**Biaxial strain in the (0001) plane and the Fermi velocity of CdSnSb2 (R3m)**

Calculations with revTPSS in VASP show at which biaxial strain in the (0001) plane the Fermi velocity of CdSnSb2 (R3m) comes to 5.714 ×10⁵ m/s, within 0.050 ×10⁵ m/s. The crystal structures had been relaxed with PBEsol before these calculations. The available settings are -4.5, -3, -1.5 and 0 %. No others can be used.

At -3 %, the first run yields 5.364 ×10⁵ m/s. This lies below the target. To learn which way to go, a second run follows at -4.5 %. It yields 5.690 ×10⁵ m/s. This is within the tolerance, and the search ends.